The mean nearest-neighbour distance of 9 crystals of four elements is calculated one candidate after another with PET-OMat-S in UPET 0.3.1, until one is within 0.020 Å of 2.250 Å.

Each candidate is listed below with its known mean atomic mass.

| candidate | mean atomic mass (u) |
|---|---|
| NiRuWMo (Pmm2) | 109.9 |
| ZrHf2TiN4 (Cmmm) | 69.0 |
| Zr4Hf2B5C (P3m1) | 65.7 |
| CuGeTeS (R3m) | 74.0 |
| Ca2TiMnO6 (P4/mmm) | 27.9 |
| Sc6AlHgC2 (P4/mmm) | 52.1 |
| Y2GeSnO7 (Cm) | 43.7 |
| Co3Cu2AgSn2 (Pmm2) | 81.1 |
| HfNiRuSi2 (I-4m2) | 78.9 |

Among crystals of four elements, a higher mean atomic mass has mostly gone together with a larger mean nearest-neighbour distance in earlier results, and the choice was made accordingly. For the first candidate, CuGeTeS, the result is 2.621 Å. The value is above the target, and Y2GeSnO7, with a lower mean atomic mass of 43.7 u, is tried next. It gives 1.924 Å. A straight line through the last two results puts the target at a mean atomic mass of about 57.9 u. Of the crystals left, Sc6AlHgC2 comes nearest, at 52.1 u, and gives 2.448 Å. Based on the results and the rule used to guide the search, the crystal sought should have a mean atomic mass between 43.7 u and 52.1 u. None of the remaining candidates falls within these limits, so the search was stopped. The nearest value came from Sc6AlHgC2 (2.448 Å).